Here the aim is to adjust the strain along [100] under uniaxial stress until the transverse strain of W3Mo (P2/m) comes within 0.050 % of -0.418 %. Each run is a calculation with PBEsol in VASP. It should be kept in mind that runs are possible at -1.5, -0.75, +0.75 and +1.5 % and at no other settings.

Our starting point is -0.75 %, which gives 0.228 %. Our result is too high, and we use what is known to decide the next step. As a crystal that is stretched in one direction usually shrinks across it, the appropriate setting is +0.75 %. With it we obtain -0.221 %. A linear estimate from the last two runs places the target near +1.41 %. The closest setting we can use is +1.5 %, and there the result is -0.440 %. With this result the target is met within the tolerance. In total the search required three runs.

All of the calculations described above are gathered below, listed in the order in which they were made.

| strain (%) | transverse strain (%) |
|---|---|
| -0.75 | 0.228 |
| 0.75 | -0.221 |
| 1.5 | -0.440 |